Worked example: finding the biaxial strain in its plane at which MoSe2 (single layer) reaches a chosen minimum direct gap

In this exercise we ask at which biaxial strain in its plane the minimum direct gap of MoSe2 (single layer) reaches 2.15 eV, within 0.01 eV. We answer it with HSE06@PBE calculations in GPAW 26.7.0. Keep in mind that the geometries come from an earlier relaxation with PBEsol. Only the settings -1, -0.5, 0, +0.5 and +1 % are open to us, so we work with these.

The first run, at 0 %, gives 2.09 eV. Too low so far. To see which way the value moves, we make a second run at −1 %, which gives 2.22 eV.

Drawing a straight line through the last two points, we expect the target near −0.46 %. We run the closest setting, −0.5 %, and get 2.15 eV. This is within the tolerance, so the search ends here.